At what biaxial strain in the (0001) plane does MgZnO2 (R3m) attain a maximum zone-centre phonon frequency without LO shift of 530.23 cm⁻¹, to within 1.00 cm⁻¹? Calculations with PBEsol in the unnamed code are used to answer this. Within this study, a crystal can be evaluated at -1.2, 0, +1.2 and +2.4 % only.

A first calculation is made at -1.2 % and returns 548.52 cm⁻¹. The first run used the extreme setting, and the value it gave is too high. Only settings on one side of the range remain, so 0 % is tried next. It gives 538.86 cm⁻¹. A straight line through the last two results reaches the target at about +1.1 %. The nearest available setting, +1.2 %, gives 530.46 cm⁻¹. This value satisfies the tolerance, and the search therefore ends.